ZrNi2Si2 (I4/mmm) and thickness of a film with (100) faces: a step-by-step search for a wanted mean nearest-neighbour distance

This search asks which thickness of a film with (100) faces gives ZrNi2Si2 (I4/mmm) a mean nearest-neighbour distance of 2.330 Å, with a tolerance of 0.001 Å. The answer comes from a series of calculations with r2SCAN in the unnamed plane-wave code. Only 5.6, 7.5, 9.3 and 11.2 Å are available as settings for the runs, and any answer must be chosen from among them.

At 9.3 Å, the starting point of the search, the result is 2.342 Å.

That lies above the target, and one run alone cannot tell us the direction. A second run at 11.2 Å gives 2.347 Å.

Since the result got worse, we go in the opposite direction to 7.5 Å and obtain 2.339 Å.

That step helped, though not enough. Going further, to 5.6 Å, we get 2.330 Å.

That result is close enough to the target, 2.330 Å, and the search ends after four runs.